Among 14 crystals of space group C2 that contain sulfur, the task is to find one with a minimum optical phonon frequency of 51 cm⁻¹, within 2 cm⁻¹. Candidates were run with PBEsol in the unnamed code, one by one.

We already know the mean atomic mass for all candidates, as shown below.

| candidate | mean atomic mass (u) |
|---|---|
| Al2Cu2TeS3 | 50.60 |
| Al2Cu2SeS3 | 44.53 |
| Cd6TeS5 | 80.20 |
| Cu2B2Te3S | 70.45 |
| Na2Al2SeS3 | 34.39 |
| AlGaP2S8 | 34.59 |
| AlPSe2S2 | 46.67 |
| In2Ag2SeS3 | 77.57 |
| Al2Au2SeS3 | 77.88 |
| Cu3PSe2S2 | 55.46 |
| InPSe2S2 | 61.31 |
| In2Cu2Te3S | 96.45 |
| In2Cu2SeS3 | 66.49 |
| Li2In2SeS3 | 52.33 |

Earlier data on crystals of space group C2 that contain sulfur point the way here. Those with a higher mean atomic mass mostly show a lower minimum optical phonon frequency. First in line is Cu2B2Te3S. Its minimum optical phonon frequency is 65 cm⁻¹. Too high, so we looked for a higher mean atomic mass. The choice is In2Cu2Te3S, whose mean atomic mass is 96.45 u, and the result is 52 cm⁻¹. The search is finished: this is the crystal that was sought, found after two runs.